Adjusting share of Sb replaced by As to reach a target density in Sb2S3 (Pnma)

Calculations with PBE+D3(BJ) in VASP are used to find at which share of Sb replaced by As the density of Sb2S3 (Pnma) equals 4.3 g/cm³, within 0.1 g/cm³. Calculations are available only at 0, 12.5, 50, 87.5 and 100 %.

A first run at 100 % yields 3.9 g/cm³.

At the first setting, which lies at the edge of the range, the value was too low. The search continues on the only side left, with 50 %, and the result is 4.4 g/cm³. The result is within the tolerance, and with that the search is complete after two runs.